## Looking for the pressure that gives YAlO3 (P3m1) the wanted minimum direct gap

Task: tune the pressure until YAlO3 (P3m1) has a minimum direct gap of 4.11 eV, within 0.02 eV. All runs are rSCAN in Quantum ESPRESSO 7.5. Before these calculations, all structures had been relaxed with PBEsol. The available settings are limited to 0, 2, 4 and 6 GPa, and the answer must be sought among these.

The first run, at 0 GPa, gives 3.76 eV. Since the first run already used an extreme setting and its value was too low, the search can only move one way. 2 GPa is next and gives 3.89 eV.

Drawing a straight line through the last two points puts the target near 5.4 GPa. So next is 6 GPa: 4.12 eV. That is within the tolerance, so the search stops here after three runs.

For the record, every run described so far is listed below in the order it was done.

```
pressure (GPa)  minimum direct gap (eV)
0                                  3.76
2                                  3.89
6                                  4.12
```